## Search over biaxial strain in its plane for a wanted film height of ReWSe4 (single layer)

At which biaxial strain in its plane would the film height of ReWSe4 (single layer) come to 3.69 Å, within 0.01 Å? This was determined by PET-OMAD-S calculations in UPET. The set of settings at which runs could be made was restricted to 0, +1.2, +2.4 and +3.6 %.

At 0 %, the first run gave 3.72 Å. A value that was too high came from the first run, which had used the setting at the end of the range. The search therefore continued with +2.4 % on the only side left, and this run gave 3.66 Å.

From the last two runs, a linear estimate placed the target near +1.2 %. The nearest available setting, +1.2 %, gave 3.69 Å. The tolerance was met at this point, and the search ended.